Among 10 crystals of space group Cm that contain selenium, the aim is to find a crystal with a minimum direct gap of 0.42 eV, within 0.04 eV. Each candidate is calculated in turn, using PBE+D3(BJ) in GPAW.

For each candidate, the mean nearest-neighbour distance is known from previous calculations. The values are as follows.

```
candidate     mean nearest-neighbour distance (Å)
W4SeS7                                      2.417
Bi3SbTe4Se2                                 2.991
Ga4SeS3                                     2.376
Ga2SeS                                      2.398
PtSn2Se4S2                                  2.550
Ga3InSe4                                    2.497
Sn3Se5S                                     2.678
Sc2Bi2Te3Se3                                2.798
Al6Se5S                                     2.419
Ga5InSe6                                    2.486
```

Since, among crystals of space group Cm that contain selenium, the minimum direct gap has mostly been smaller where the mean nearest-neighbour distance is larger, the workflow takes this into account when choosing the next candidate. The first candidate is Ga3InSe4, whose minimum direct gap comes out as 0.58 eV. With the last result too high, PtSn2Se4S2 is chosen next for its larger mean nearest-neighbour distance of 2.550 Å. Its calculation gives 0.89 eV. The result for PtSn2Se4S2 moved away from the target, against the rule of thumb, which shows that mean nearest-neighbour distance is not all that matters. The search continues. Since the result lies above the target, a crystal with a larger mean nearest-neighbour distance is taken next: Sn3Se5S, at 2.678 Å, which gives 0.60 eV. A linear estimate based on the last two results points to a mean nearest-neighbour distance of about 2.757 Å, so Sc2Bi2Te3Se3, whose mean nearest-neighbour distance of 2.798 Å is nearest among those left, is calculated next. It gives 0.41 eV. With this value the crystal meets the requirement, and no further candidates need to be calculated.